**Selecting from films that contain oxygen by electron affinity**

This search asks which of 14 films that contain oxygen has an electron affinity of 4.3 eV, within 0.2 eV. We calculate the electron affinity with LAK in VASP, one candidate at a time. The calculations start from structures already relaxed with r2SCAN.

The table below shows the band gap of each candidate, as found in earlier calculations.

```
candidate      crystal structure    film  band gap (eV)
PbHBrO(100)                 Pnma   7.3 Å           3.37
LiBO2(010)                P2_1/c   6.6 Å           5.87
SnSiO4(010)                 Cmmm   9.7 Å           2.13
MgGeO3(001)                 Pnma   5.0 Å           2.90
Al4GeO8(001)                C2/m  15.2 Å           2.94
Ba2YNbO6(110)              Fm-3m  12.0 Å           2.68
TiGeO4(010)                 Cmmm   6.5 Å           2.37
GeO2(100)                   Pbcn   8.6 Å           2.61
CdSeO4(100)               Pmn2_1  13.1 Å           2.86
MgBi2O6(100)            P4_2/mnm   9.7 Å           0.98
ZrGeO4(001)               I4_1/a  10.5 Å           4.67
SiO2(0001)                P3_221  10.9 Å           4.42
TiO2(110)               I4_1/amd   6.7 Å           2.71
ZrHfO4(010)                 Pmmn   7.1 Å           4.09
```

For films that contain oxygen, earlier results link a larger band gap to a smaller electron affinity in most cases, and the choice of the next candidate follows this trend.

1. The search begins with MgBi2O6(100), which gives 7.2 eV.
2. That is too high, so the next candidate has a larger band gap: Al4GeO8(001), at 2.94 eV. It gives 4.0 eV.
3. A straight line through the last two results puts the target at a band gap of about 2.76 eV. Among the remaining candidates, TiO2(110) comes nearest (2.71 eV), and it gives 4.2 eV.

That matches the target of 4.3 eV within the tolerance, and the search ends after three runs.